Search over 12 crystals that contain tin for a band gap of 0.78 eV, within 0.10 eV. Method: revTPSS. Program: VASP 6.6.1. One candidate per run. Relaxation of the structures was done earlier, with r2SCAN. The mean atomic mass is known for all candidates and is given here.

```
candidate	structure	mean atomic mass (u)
CdSnSb2	I-42d	119
Si4Ge5Sn2C	Cm	60
Cs2SnPbBr6	Fm-3m	107
TaSnS2	P6_3/mmc	91
ZnCdSn4O10	Amm2	51
SnSiO4	P2	35
GeSnO4	Pmmm	43
YAgSn	P6_3mc	105
KLaSn2O6	P4/mmm	51
In5Cu2Sn	P4mm	102
KLiSn4Cl10	I422	55
WSnO5	Pmn2_1	55
```

For crystals that contain tin, earlier results indicate that the band gap is mostly smaller where the mean atomic mass is higher. The search uses this to decide which candidate to try.

The first candidate is CdSnSb2. Its band gap is 0.00 eV.

Below the target. A lower mean atomic mass is needed, so YAgSn comes next, with 105 u. Its result is 0.00 eV.

That is too low. So the next candidate has a lower mean atomic mass: TaSnS2, with 91 u. It gives 0.00 eV.

The result is below the target. Si4Ge5Sn2C has a lower mean atomic mass (60 u) and is tried next. It gives 0.00 eV.

Too low. Next is a crystal with a lower mean atomic mass, GeSnO4 at 43 u. Result: 1.06 eV.

This is too high. The next candidate is ZnCdSn4O10, whose mean atomic mass is higher, at 51 u. It gives 0.83 eV.

This crystal meets the target. Done.